The question here is which strain along the line at right angles to a shortest lattice vector under uniaxial stress sets the minimum direct gap of GaSe (single layer) to 2.59 eV, within 0.03 eV, and we answer it with r2SCAN+D3(BJ)-ATM calculations in the unnamed plane-wave code. The available settings are -3, -1.5, 0, +1.5 and +3 %, and no others.

We start at -1.5 % and obtain 2.78 eV. Since the result is too high and one run does not fix the direction, a second run follows at -3 %. It gives 2.91 eV. A straight line through the last two runs reaches the target at about +0.7 %. The nearest available setting is 0 %, and it gives 2.65 eV. The result approaches the target but does not reach it. A run further on, at +1.5 %, gives 2.50 eV. The search ends without a match. Between 0 % and +1.5 % the results pass 2.59 eV, but neither is close enough. The best of them is 0 %, which gives 2.65 eV. Interpolating linearly between the two results gives roughly +0.6 % for the target.